The aim is the shear strain ε_xy at which the shortest interatomic distance of Pb (fcc) comes to 3.524 Å, within 0.004 Å. The runs use PBE in the unnamed code. Only the settings 0, +0.29, +0.57, +0.86, +1.14, +1.43 and +2 % can be computed.

Run one, at 0 %: 3.564 Å. Starting from an end of the range gave a value that was too high. All remaining settings lie on one side, and +0.29 % is next. The result is 3.553 Å. Drawing a straight line through the last two points puts the target near +1.05 %. At +1.14 %, the nearest available setting, the value is 3.523 Å. The result lies close enough to 3.524 Å, within the tolerance, and the search is complete.

The table gives every run from this text, in order of execution.

<table>
<tr><th>strain (%)</th><th>shortest distance (Å)</th></tr>
<tr><td>0</td><td>3.564</td></tr>
<tr><td>0.29</td><td>3.553</td></tr>
<tr><td>1.14</td><td>3.523</td></tr>
</table>